### Setting the volume per atom of Cu4Ag3Pt (Pmm2) through the biaxial strain in the (010) plane

Which biaxial strain in the (010) plane brings the volume per atom of Cu4Ag3Pt (Pmm2) to 13.918 Å³? We accept anything within 0.010 Å³. To find out, we run PBEsol in VASP. There are runs at -0.75, 0, +0.75 and +1.5 %. Those are the only settings we can use.

Start with 0 %. The value comes out at 13.850 Å³.

Right now we are too low. From physics, stretching a crystal usually gives it more volume. So the next run should use +0.75 %. That run gives 13.920 Å³.

That is close enough to the target. The search took two runs.

For exactly 13.918 Å³, interpolation between the runs points to about +0.729 %.